# Adjusting the biaxial strain in the (11-20) plane to set the density of TaSi5C6 (P3m1)

For TaSi5C6 (P3m1), the aim was to find the biaxial strain in the (11-20) plane at which the density came to 5.08 g/cm³, to within 0.01 g/cm³. This was done by calculations with PET-OMat-S, using UPET 0.3.1. No settings other than -2.4, -1.6, -0.8 and 0 % could be used for the runs.

At 0 %, the first calculation yielded 4.90 g/cm³. The value obtained so far was too low. Since stretching a crystal usually lowers its density, the next run used -1.6 %, which gave 5.02 g/cm³. A straight line through the two most recent runs met the target at roughly -2.40 %. Since -2.4 % was the nearest available setting, it was taken next. It gave 5.08 g/cm³. With this value inside the tolerance, the search was complete after three runs.